The aim is to find the biaxial strain in the (001) plane at which Cs2Pb2Br3Cl3 (P-4m2) reaches a volume per atom of 40.18 Å³, to within 0.10 Å³. We use PET-MAD-S 1.6 calculations, run in UPET. The workflow supports runs at -1, 0, +1 and +2 % and at no other settings.

The first run, at -1 %, gives 38.63 Å³.

With the value too low at this point, the physics helps: stretching a crystal usually gives it more volume. Following that, the next setting is 0 %, which gave 39.27 Å³.

Drawing a straight line through the last two results puts the target at about +1.4 %. We run at +1 %, the closest setting available, and get 39.92 Å³.

The direction was right, the distance too short. A run further along at +2 % gives 40.58 Å³.

No available setting meets the target. The neighbouring settings +1 % and +2 % bracket 40.18 Å³, yet both miss the tolerance. Of the two, +1 % comes closest at 39.92 Å³, and linear interpolation puts the target at about +1.4 %.